Target: a mean nearest-neighbour distance of 2.85 Å for Mg2ScTa (Pmm2), within 0.01 Å. To get there, the biaxial strain in the (001) plane is changed and each run is calculated in SIESTA with LDA. The available settings are 0, +0.8, +1.6 and +2.4 %, and no others can be run.

The first setting tried is +2.4 %, which gives 2.90 Å. Current value too high. As stretching a crystal usually moves its atoms apart, +1.6 % is the setting to try now. It gives 2.89 Å.

Continuing past the last setting, 0 % is tried and yields 2.85 Å. This meets the target of 2.85 Å. Search ends.